A density of 4.35 g/cm³, within 0.03 g/cm³, is targeted for AlAs (zinc blende) by varying the share of As replaced by Sb. All runs were made in CP2K with LDA. Calculations can be carried out at 0, 25, 50, 75 and 100 % only.

At 25 %, a value of 3.97 g/cm³ is obtained. Too low a value is obtained. To find the direction, a further run was made at 50 %, with a result of 4.12 g/cm³. The linear estimate based on the last two points is about 88 %. Since 100 % is the nearest setting that can be used, it was run next and yields 4.35 g/cm³. The result is close enough to the target of 4.35 g/cm³, and three runs were needed in total.